For Mg2GeO4 (spinel), we search for the biaxial strain in the (110) plane that gives a band gap of 5.652 eV within 0.020 eV. The calculations use GLLB-SC in GPAW. The calculations start from crystal structures relaxed with PBEsol. The available settings are -1, 0, +1 and +2 %, and no others.

Our first run uses 0 % and returns 6.092 eV. To find the direction from a value that is too high, we add a run at +1 %, which yields 5.876 eV. A straight line through the last two runs reaches the target at about +2.0 %. The nearest available setting is +2 %, and it gives 5.664 eV. This lies within the tolerance of the target, so the search ends.